This section determines, by calculation with PBEsol in VASP, the pressure that gives Hg3Te2Se (I-4m2) a density of 8.78 g/cm³ to within 0.04 g/cm³. At settings other than 0, 2, 4 and 6 GPa, no runs could be done.

The calculation at 4 GPa serves as a starting point and gives 8.53 g/cm³. It is known that pressure raises the density. With the current value too low, the search therefore moves to 6 GPa, where the result is 8.79 g/cm³. This result is close enough to the target of 8.78 g/cm³, so the search stops here, after two runs in total.